Here the task was to find, among 8 crystals that contain tin, a crystal with a density of states near the Fermi level of 0.697 states/eV per atom (tolerance 0.010 states/eV per atom). We worked through them one by one with vdW-DF3-opt1 calculations in Quantum ESPRESSO 7.5.

The table below gave the mean atomic mass of each candidate, known before the search started.

```
candidate   structure  mean atomic mass (u)
CdSn4Te5           I4                122.53
InNiSn         I4/mmm                 97.41
Ti3Sn      Cu3Au type                 65.58
NiPdSn         I4/mmm                 94.61
CuPd2Sn        P4/mmm                 98.77
NiAuSn         I4/mmm                124.79
ZrNi2Sn      P6_3/mmc                 81.83
NiAgSn         I4/mmm                 95.09
```

We relied on a trend from earlier results for crystals that contain tin: a higher mean atomic mass mostly came with a lower density of states near the Fermi level. First up was NiAuSn. Its density of states near the Fermi level was 0.662 states/eV per atom. To bring the value up, the next pick had a lower mean atomic mass. It was CuPd2Sn, whose mean atomic mass was 98.77 u, and the result was 0.401 states/eV per atom. CuPd2Sn broke the rule of thumb and moved away from the target, so more than mean atomic mass was at play. The search went on. Since the result was below the target, we moved to a lower mean atomic mass and took ZrNi2Sn (81.83 u), which gave 0.697 states/eV per atom. That matched 0.697 states/eV per atom, which made this the crystal we had been after.